Finding the crystal among crystals that contain titanium with the wanted mean nearest-neighbour distance

The task is to pick out, from 13 crystals that contain titanium, one with a mean nearest-neighbour distance of 1.7061 Å within 0.0300 Å. The candidates are calculated singly with PBEsol in the unnamed code. Below is the mean atomic mass for every candidate, known before the search starts.

```
candidate           mean atomic mass (u)
TiNb2CN2 (Pm)                       45.6
TiSi3Sn2O12 (P2)                    31.2
TiIn2 (P4/mmm)                      92.5
Ti3Ru2W (P4/mmm)                    88.3
Sr2TiSnO6 (P4/mmm)                  43.8
Ti3Al2N5 (C2/m)                     26.8
YTiGa (P4/nmm)                      68.8
TiNi4Mo (C2/m)                      63.1
ZrTiPb2O6 (I4mm)                    64.9
Ti2MoGe2 (P4/mbm)                   67.4
HfTiPb2O6 (Fm-3m)                   73.7
TiWCO (R3m)                         64.9
TiTaNb2C2 (P3m1)                    73.1
```

Among crystals that contain titanium, a higher mean atomic mass has mostly gone with a larger mean nearest-neighbour distance in earlier results, so that is our guide here.

1. Our first calculation, for Ti3Ru2W, gives 2.6561 Å.
2. The value is too high, so we went for TiSi3Sn2O12, which has a lower mean atomic mass of 31.2 u. It gives 1.6912 Å.

That matches the target of 1.7061 Å, so this crystal is our answer and the search is done.